Search over strain along [001] under uniaxial stress for a target transverse strain in BaSrZr2O6 (Pmm2)

Using PBEsol in the unnamed code, the strain along [001] under uniaxial stress is varied until the transverse strain of BaSrZr2O6 (Pmm2) lies within 0.1 % of 0.3 %. Only the settings -3, -1.5, +1.5 and +3 % were available for the runs.

At +1.5 %, the first run yields -0.4 %. The value so far is too low. Since a crystal that is stretched in one direction usually shrinks across it, the next setting is -3 %, which gives 0.6 %. From a linear estimate through the last two runs, the target lies near -1.7 %, so the next run is at -1.5 %, the closest setting available. It gives 0.3 %. Here the target of 0.3 % is met within the tolerance, after three runs in total.